Calculations at the PBEsol level in GPAW 26.7.0 were used to locate the biaxial strain in its plane at which ZrTiSn2S8 (single layer) attains an effective electron mass of 1.06 mₑ, to within 0.01 mₑ. Runs can be carried out only at 0, +0.75, +1.5 and +3 %, with no intermediate settings.

The first run, at 0 %, gives 0.98 mₑ. With the first run placed at one end of the range of settings and its result too low, all remaining candidates lie on a single side. Among them, +0.75 % comes next, and it gives 1.02 mₑ. According to a linear estimate from the last two runs, the target is reached at about +1.50 %. At +1.5 %, the closest available setting, we find 1.08 mₑ. Although the target of 1.06 mₑ falls between the results for +0.75 % and +1.5 %, which are neighbours among the available settings, neither lies within the tolerance. We therefore report +1.5 % as the closest setting, with 1.08 mₑ. A straight line through the two results crosses the target at about +1.25 %.